Screening crystals that contain barium for a target elastic constant C44

The aim is to find which of 10 crystals that contain barium has an elastic constant C44 of 58.19 GPa, within 3.00 GPa. The elastic constant C44 is calculated for one candidate at a time with r2SCAN in the unnamed code. The table lists the formation energy of each candidate, taken from earlier calculations.

| candidate | structure | formation energy (eV/atom) |
|---|---|---|
| Ba2ZrTiO6 | P4/mmm | -3.493 |
| BaAlGa | P-6m2 | -0.442 |
| BaBe3O4 | P-62c | -2.945 |
| Ba2LaSbO6 | R-3 | -2.864 |
| Ba2Fe2Se2OF2 | I4/mmm | -2.302 |
| BaSrAsCl | P4/mmm | -1.939 |
| Ba3O | P6_3/mcm | -1.286 |
| BaNbO3 | cubic perovskite | -3.116 |
| Ba3Hf2SnO9 | P4/mmm | -3.263 |
| Ba2ZrSnO6 | P4/mmm | -3.041 |

The candidates are crystals that contain barium. For such crystals that contain barium, earlier results link a higher formation energy with a lower elastic constant C44 in most cases. The choice relies on this link.

For the first candidate, BaAlGa, the elastic constant C44 comes out as 25.71 GPa. The result is too low, so the next candidate has a lower formation energy: Ba3O, at -1.286 eV/atom. It gives 3.67 GPa. Against the trend, Ba3O moves the result away from the target. The search continues, with formation energy treated as a guide rather than a rule. Since the value is below the target, a crystal with a lower formation energy is chosen next. This is Ba2LaSbO6 (-2.864 eV/atom), which gives 40.27 GPa. Since the value is below the target, a crystal with a lower formation energy is chosen next. This is Ba3Hf2SnO9 (-3.263 eV/atom), which gives 100.29 GPa. Joining the two most recent results by a straight line indicates a formation energy of about -2.983 eV/atom. Among those left, BaBe3O4 (-2.945 eV/atom) lies nearest and gives 59.80 GPa. The value falls inside the tolerance. This is the crystal the search was for.